## Target minimum direct gap within crystals that contain indium

This search goes through 11 crystals that contain indium looking for a minimum direct gap of 1.99 eV (tolerance 0.07 eV). Each candidate is calculated on its own, using LAK in VASP 6.6.1. Structures come from an earlier relaxation with r2SCAN. The candidates with their known mean atomic mass:

| candidate | structure | mean atomic mass (u) |
|---|---|---|
| In3As2P | Imm2 | 87.5 |
| Ga5InP6 | Cm | 54.1 |
| Al2Ga3InN6 | P-4m2 | 38.5 |
| GaInP2 | Pmn2_1 | 61.6 |
| AlIn3O6 | R-3 | 46.7 |
| GaInSb2 | Pmn2_1 | 107.0 |
| YSc4InN6 | Cm | 39.0 |
| AlGaIn2Sb2As2 | Cm | 90.0 |
| InAs | zinc blende | 94.9 |
| In2HgTe4 | I-4 | 134.4 |
| YScIn2N4 | Pm | 52.4 |

Among crystals that contain indium, a higher mean atomic mass mostly goes with a smaller minimum direct gap in earlier results. We use that to guide the choice.

Starting with InAs: 0.54 eV. That falls short. Trying a lower mean atomic mass with Al2Ga3InN6 (38.5 u) gives 2.23 eV. The linear estimate points to a mean atomic mass of about 46.5 u. Closest among the rest is AlIn3O6, with 46.7 u. Result: 2.68 eV. That went the wrong way for AlIn3O6. Mean atomic mass clearly isn't the whole story, but the search goes on. Since the value exceeds the target, the next candidate is GaInP2, whose mean atomic mass is higher at 61.6 u. Its result is 2.00 eV. This one fits 1.99 eV within the tolerance, so the search ends here after four runs.